**Which of the crystals of four elements has the wanted density**

We search 13 crystals of four elements for one with a density of 4.2 g/cm³. A deviation of up to 0.5 g/cm³ is accepted. Each candidate is calculated in turn with PET-MAD-S 1.6 in UPET. We know the mean atomic mass of each candidate in advance. The table shows these values.

```
candidate    structure  mean atomic mass (u)
KNa2SbBr6         P4/m                  68.6
Ta3NbWC5          Imm2                  88.0
MgCdTeS            R3m                  74.1
In4GeSb2Se       I-42m                 106.8
Ba4Ti5PbO15     P4/mmm                  49.4
LiCdAu2Pt4        Pmmm                 161.7
GaIn2SbP2         P3m1                  80.5
Cd3TeSeS            Cm                  96.0
GeSn2Te2Se       P-3m1                 107.4
TiW2MoSi5           Cm                  72.4
InCuAg5Sn           Pm                 104.6
AlAuPt10As2       Pmmm                 166.0
AlBSbAs             Cm                  58.6
```

Among crystals of four elements, a higher mean atomic mass mostly goes with a higher density. Earlier results show this. We use it to choose the next candidate.

1. LiCdAu2Pt4 is the first candidate. It gives a density of 16.8 g/cm³.
2. The value lies above the target. So the next candidate should have a lower mean atomic mass. We take TiW2MoSi5, whose mean atomic mass is 72.4 u. The result is 8.7 g/cm³.
3. Since the result is too high, the next candidate has a lower mean atomic mass. It is AlBSbAs, whose mean atomic mass is 58.6 u. The calculation gives 4.7 g/cm³.

The result lies within the tolerance. So this is the crystal sought.